At which biaxial strain in the (001) plane does the Fermi velocity of FeCoNiPt (Pmmm) reach 3.276 ×10⁵ m/s within 0.008 ×10⁵ m/s? Determined by calculations with PBE in SIESTA. Runs are possible only at -1, 0, +1 and +2 %.

First run at 0 % gives 3.337 ×10⁵ m/s. Too high, direction unknown from one run. Second run at +2 % gives 3.224 ×10⁵ m/s. A straight line through the last two runs reaches the target at about +1.1 %. The nearest available setting, +1 %, gives 3.280 ×10⁵ m/s. The search is complete after three runs, as this result lies within tolerance.